Using VASP and PBEsol, the maximum zone-centre phonon frequency without LO shift of 10 crystals that contain calcium is calculated one candidate at a time until a value of 581.8 cm⁻¹ within 20.0 cm⁻¹ is found. Earlier calculations give the bulk modulus of every candidate, as listed in the following table.

| candidate | structure | bulk modulus (GPa) |
|---|---|---|
| Ca3ZnSe4 | Pm-3m | 55.0 |
| Ca2As | I4/mmm | 40.8 |
| SrCa | P4/mmm | 14.7 |
| SrCa3O4 | R-3m | 111.4 |
| CaGaSnH | P3m1 | 47.0 |
| CaPbTe2 | R-3m | 42.4 |
| CaTaNO2 | P4mm | 129.9 |
| Ca2NCl | R-3m | 64.3 |
| CaO | rock salt | 115.9 |
| CaTiO3 | cubic perovskite | 189.2 |

A trend is known from earlier results for crystals that contain calcium: a higher bulk modulus mostly goes with a higher maximum zone-centre phonon frequency without LO shift. It is applied here to guide the choice.

A value of 515.1 cm⁻¹ is calculated for the first candidate, SrCa3O4. As the last value lies below the target, CaO, with a higher bulk modulus of 115.9 GPa, follows. It yields 276.3 cm⁻¹. The value obtained for CaO moved in the wrong direction, so the bulk modulus alone does not decide the outcome. Further candidates are calculated. With the result too low, CaTiO3 is calculated next, as its bulk modulus of 189.2 GPa is higher. The value obtained is 588.6 cm⁻¹. This crystal is therefore the one sought, and the search ends after three runs.